## Control of the density of Sr2ZnWO6 (P2_1/c) by share of Sr replaced by Ca

The target is a density of 6.26 g/cm³ ± 0.04 g/cm³ for Sr2ZnWO6 (P2_1/c). The required share of Sr replaced by Ca is found from LDA runs in VASP 6.6.1. Calculations are available only at 0, 25, 50, 75 and 100 %.

A first calculation at 75 % yields 6.50 g/cm³.
A second point is needed, as the value is too high and its trend unknown. At 50 %, it is 6.72 g/cm³.
The last step moved the wrong way. The next run, at 100 %, gives 6.28 g/cm³.
With this result within tolerance, the search for 6.26 g/cm³ ends.